### Finding the pressure that gives CoSi2 (fluorite) a target mean nearest-neighbour distance

For CoSi2 (fluorite) we ask which pressure gives a mean nearest-neighbour distance of 2.294 Å within 0.001 Å. The answer comes from a series of r2SCAN calculations carried out in GPAW. Keep in mind that runs are possible only at 0, 2, 4 and 6 GPa.

The starting run at 0 GPa comes out at 2.309 Å.

The value so far is too high. Since pressure usually brings the atoms closer together, the next run uses 2 GPa, which gives 2.301 Å.

The linear estimate from the two latest results is about 3.8 GPa. The closest setting to that is 4 GPa, which gives 2.294 Å.

That is within the tolerance, and the search ends here.